At which biaxial strain in the (0001) plane does the band gap of GaN (wurtzite) reach 1.905 eV, within 0.030 eV? This section answers the question with r2SCAN calculations in VASP 6.6.1. The set of allowed settings is limited to 0, +1.5, +3 and +4.5 %.

A first calculation at 0 % yields 2.310 eV. The first run was made at an extreme setting, and the result was above the target. This leaves settings on one side only. We therefore try +3 % next and obtain 1.907 eV. That meets the target: at +3 %, the value is 1.907 eV.